**Picking out one of the crystals that contain cadmium with a given band gap**

Which of these 14 crystals that contain cadmium has a band gap of 1.3 eV, give or take 0.2 eV? We go through them one by one, computing the band gap with GLLB-SC in GPAW. The starting point is a set of structures relaxed with PBEsol, a different method from the one behind these results. The table below gives the mean atomic mass, which we already have for each candidate.

| candidate | mean atomic mass (u) |
|---|---|
| CdSnF6 (R-3) | 43.14 |
| ZnCdTeSe (R3m) | 96.09 |
| CdSnO3 (Pnma) | 55.82 |
| ZnCdSe2 (P-4m2) | 83.93 |
| RbCdH2I3O (Cc) | 74.57 |
| Cd6SeS5 (P3m1) | 76.14 |
| CdS (zinc blende) | 72.23 |
| Mg3CdF8 (Pmmm) | 28.11 |
| Zn3CdTe2S2 (Amm2) | 78.48 |
| ZnCdTe2 (P-4m2) | 108.25 |
| ZnCd2SeS2 (I-4m2) | 72.22 |
| MgZnCd2TeS3 (P1) | 67.29 |
| Cd4SeS3 (Pm) | 78.10 |
| MgZn2CdSe4 (P3m1) | 72.92 |

For crystals that contain cadmium, earlier results show that the mean atomic mass and the band gap mostly move in opposite directions, with a higher mean atomic mass going along with a smaller band gap, and that guides the search.

We start with MgZn2CdSe4, and its band gap comes out as 2.0 eV. The value lies above the target. A crystal with a higher mean atomic mass should help, so Zn3CdTe2S2 (78.48 u) is next, giving 1.3 eV. So the search stops here, since this crystal is the one we were after, found after two runs.